# Search for the strain along a shortest lattice vector under uniaxial stress that gives W2Se3S (single layer) a target electron affinity

The question is at which strain along a shortest lattice vector under uniaxial stress the electron affinity of W2Se3S (single layer) reaches 3.495 eV, within 0.010 eV. Calculations with HSE06@PBE in GPAW answer it. The crystal structures had been relaxed with PBE before these calculations. No runs can be made at settings other than 0, +1, +2 and +3 %.

The first run is made at +1 %. It gives 3.356 eV. This value is too low. One run does not show which way to go. A second run is therefore made at 0 %. It gives 3.295 eV. The last two results define a straight line. It meets the target near +3.3 %. The next run is at +3 %, the nearest available setting, and gives 3.490 eV. The tolerance is met. The search concludes with three runs in total.